What thickness of a film with (100) faces gives HfO2 (P4_2/nmc) the ionisation energy we want?

The aim is to find the thickness of a film with (100) faces that gives HfO2 (P4_2/nmc) an ionisation energy of 7.065 eV, within 0.020 eV. This is worked out with a series of calculations using HSE06@PBE in GPAW. The atomic positions and cell shapes come from an earlier relaxation with PBE. The choice is limited to the settings that can actually be calculated, namely 3.6, 7.2, 10.8 and 14.4 Å.

We start at 3.6 Å and get 7.344 eV. The opening run sat at one end of the range of settings, and its value was too high. With only one direction left to explore, we move to 10.8 Å, which produces 6.991 eV. The results at 3.6 Å and 10.8 Å fall on either side of the target, so we try 7.2 Å, between the two. It gives 7.063 eV. With this result inside the tolerance, the search is complete after three runs.